# Searching crystals that contain sodium for a wanted longitudinal speed of sound

I want to find which of 10 crystals that contain sodium has a longitudinal speed of sound of 3.997 km/s, within 0.100 km/s. I calculate the longitudinal speed of sound one candidate at a time with PET-OMAD-S in UPET. The volume per atom of each candidate is known from earlier calculations:

```json
[
  {"candidate": "K3NaIn4Te8", "structure": "P422", "volume per atom (Å³)": 32.449},
  {"candidate": "NaSrSb", "structure": "half-Heusler", "volume per atom (Å³)": 35.997},
  {"candidate": "Na8Se3S", "structure": "Pm-3m", "volume per atom (Å³)": 25.233},
  {"candidate": "NaBi2", "structure": "cubic Laves", "volume per atom (Å³)": 33.131},
  {"candidate": "Na4H3I", "structure": "Pm-3m", "volume per atom (Å³)": 22.371},
  {"candidate": "NaLiS", "structure": "half-Heusler", "volume per atom (Å³)": 19.375},
  {"candidate": "NaLi5", "structure": "P-62m", "volume per atom (Å³)": 22.928},
  {"candidate": "Na2S", "structure": "antifluorite", "volume per atom (Å³)": 22.962},
  {"candidate": "NaLiSiH6", "structure": "F-43m", "volume per atom (Å³)": 9.626},
  {"candidate": "Na2Tl", "structure": "P6/mmm", "volume per atom (Å³)": 27.251}
]
```

Earlier results for crystals that contain sodium show that those with a larger volume per atom mostly have a lower longitudinal speed of sound. I use this to guide the choice. My first calculation is for K3NaIn4Te8. The result is 2.494 km/s. Too low, so I move to a smaller volume per atom and pick Na2Tl (27.251 Å³). The result is 2.293 km/s. With Na2Tl the value went the wrong way, contrary to the rule of thumb. The volume per atom alone does not decide it, and I go on. To bring the value up I go to a smaller volume per atom: Na4H3I at 22.371 Å³ gives 3.993 km/s. This crystal meets the target within the tolerance, and I stopped after three runs.